This section searches for the pressure at which LiCoO2 (R-3m) has a volume per atom of 7.55 Å³, within 0.04 Å³. The runs use r2SCAN in GPAW. The data set covers 0, 5, 10 and 15 GPa and no intermediate settings.

A first calculation at 0 GPa yields 8.07 Å³.

It is known that pressure lowers the volume per atom. With the current value too high, the next setting is 10 GPa, and it gives 7.62 Å³.

Still short of the target, though in the right direction. Going on to 15 GPa gives 7.44 Å³.

The search ends without a match. Results for the neighbouring settings 10 GPa and 15 GPa enclose the target of 7.55 Å³, yet both fall outside the tolerance. Of the two, 10 GPa comes closest, at 7.62 Å³. Linear interpolation places the target at about 11.9 GPa.